Our question concerns Si3GeO8 (Pmmm): what share of O replaced by Cl brings its lattice parameter c to 6.1078 Å, give or take 0.0090 Å? To find out, we run PBE calculations in Quantum ESPRESSO 7.5. The calculations in this exercise can only be run at the following settings: 0, 4.17, 6.25 and 12.5 %.

Our first run is at 12.5 %, and it comes out at 6.2757 Å. Since the first run already sat at an end of the range and came out too high, the search can only move the other way. 6.25 % gives 6.1798 Å. A linear estimate from the last two runs puts the target at roughly 1.6 %. The nearest setting available is 0 %, which gives 6.1031 Å. The result is within the accepted tolerance, so we can stop.